Searching crystals that contain bismuth for a wanted Young's modulus

We search 15 crystals that contain bismuth for a Young's modulus of 110.7 GPa, allowing 4.0 GPa either way. One candidate at a time, the Young's modulus is calculated with PBEsol in VASP 6.6.1.

Earlier calculations provide the mean nearest-neighbour distance of every candidate, as listed here.

| candidate | structure | mean nearest-neighbour distance (Å) |
|---|---|---|
| Al3GaBiSb3 | Pmm2 | 2.672 |
| AlGa3BiSb3 | Pmm2 | 2.663 |
| LiBiCl6 | R-3 | 2.518 |
| NaTi2BiO6 | Fm-3m | 2.087 |
| Na3Bi | P6_3/mmc | 3.161 |
| Li3BiO4 | I-42m | 1.972 |
| Al4Bi2SbAs | P-4m2 | 2.630 |
| In2BiAs | P-4m2 | 2.732 |
| Sr3BiN | Pm-3m | 2.804 |
| CsZnBi | P4/nmm | 3.151 |
| BiSb7 | R3m | 2.937 |
| Au2SnBi | P-6m2 | 2.825 |
| Cs3Bi | Fm-3m | 3.981 |
| LuBi2BrO4 | P4/mmm | 2.389 |
| Bi2TeO2 | I4/mmm | 2.549 |

Earlier results for crystals that contain bismuth show that those with a larger mean nearest-neighbour distance mostly have a lower Young's modulus. We use this to guide the choice among the candidates.

We begin with NaTi2BiO6, which gives 246.9 GPa.

The value lies above the target, so we turn to Na3Bi, whose mean nearest-neighbour distance of 3.161 Å is larger. It comes out at 26.8 GPa.

Drawing a straight line through the last two results, we expect the target near a mean nearest-neighbour distance of 2.752 Å. The closest remaining candidate is In2BiAs, at 2.732 Å, which gives 46.2 GPa.

That is too low, so next we take a crystal with a smaller mean nearest-neighbour distance: LuBi2BrO4, whose mean nearest-neighbour distance is 2.389 Å. It gives 109.7 GPa.

That makes this crystal the one we wanted, and the search is done.